This search looked for the share of Ti replaced by Zr that brought the density of HfTi3Si3Ge (Pm) to 6.2 g/cm³, within 0.1 g/cm³, using PBE calculations in the unnamed plane-wave code. Only 0, 33.3, 66.7 and 100 % were available as settings for the runs.

The search began at 66.7 %, which gave 6.8 g/cm³. Since the result was too high and a single run did not show the direction, 33.3 % was tried next. The value there was 6.5 g/cm³.

Still short of the target, the search went further in the same direction, to 0 %. The value there was 6.3 g/cm³. This met the target within the tolerance. In all, three runs were made.